# Crystals of space group Cmcm: selection by formation energy

The aim is to find, among 9 crystals of space group Cmcm, one with a formation energy of -1.265 eV/atom within 0.080 eV/atom. Candidates are calculated one at a time with r2SCAN+D3(BJ)-ATM in the unnamed plane-wave code.

The table below lists the volume per atom for each candidate, taken from earlier calculations.

```
candidate  volume per atom (Å³)
CaPdS2O                    17.2
MgZr2O5                    13.4
BaPdS2O                    20.0
NbPO4                      10.9
TaPO4                      10.9
VPO4                       10.7
CaSO4                      12.6
MgTi2O5                    11.3
BaZnSO                     19.3
```

Earlier results for crystals of space group Cmcm show that those with a larger volume per atom mostly have a higher formation energy. This guides the choice of candidates.

1. The calculation for MgTi2O5, the first candidate, gives a formation energy of -3.306 eV/atom.
2. This is too low, so a crystal with a larger volume per atom is taken next: BaPdS2O, whose volume per atom is 20.0 Å³. It gives -1.256 eV/atom.

The crystal therefore meets the requirement, and the search stops after two runs.